In this example we search 12 crystals of three elements for one with a volume per atom of 17.0 Å³, within 0.5 Å³. Each candidate's volume per atom is calculated in turn with PBE in VASP. The following table gives the mean atomic mass of each candidate. These values are already known.

| candidate | structure | mean atomic mass (u) |
|---|---|---|
| ScAl3As4 | I-43m | 53.2 |
| Ga2Ge3O | P4mm | 62.2 |
| ZrNbSe3 | P-6m2 | 84.2 |
| Cd2HgSe3 | P3m1 | 110.4 |
| NbSbO | P4/nmm | 76.9 |
| ZrInF3 | P4mm | 52.6 |
| In2TeH2 | I4/mmm | 71.9 |
| DyBe2F2 | P4/mmm | 43.7 |
| Al2PO | P-6m2 | 25.2 |
| BeB3P2 | R-3m | 17.2 |
| ZrHf2Ge2 | P6_3/mmc | 118.7 |
| Ga4SbP3 | P-43m | 61.7 |

Among crystals of three elements, a higher mean atomic mass has mostly gone with a larger volume per atom in earlier results, and this helps us decide what to try next. First, BeB3P2: the calculation gives 13.3 Å³. That falls short of the target, so we choose a candidate with a higher mean atomic mass, namely ZrInF3 at 52.6 u. The calculation gives 17.1 Å³. The result is near enough to 17.0 Å³, and this crystal is the one we wanted.